Objective: identify which of 8 crystals of space group P-4m2 has an elastic constant C33 of 69.55 GPa, within 10.00 GPa. The elastic constant C33 is calculated with PET-OMat-S in UPET, one candidate at a time.

Known volumes per atom of the candidates, from earlier calculations, are as follows.

| candidate | volume per atom (Å³) |
|---|---|
| TiNb3Co8 | 12.5 |
| LiNd2AgBi4 | 27.9 |
| AlPtW6 | 15.9 |
| Mn4Co2SiGe | 11.5 |
| Li2TiCoAs2 | 16.0 |
| Zr8N5 | 15.0 |
| B2SbAs | 16.2 |
| NaZnCuTe2 | 26.3 |

Earlier results for crystals of space group P-4m2 show that a larger volume per atom mostly goes with a lower elastic constant C33. This guides the choice among crystals of space group P-4m2.

1. Candidate 1: TiNb3Co8. Result: 319.28 GPa.
2. The last value is too high. Moving to a larger volume per atom, the next candidate is NaZnCuTe2, with 26.3 Å³. It gives 64.09 GPa.

This crystal meets the target of 69.55 GPa within tolerance. The search ends after two runs.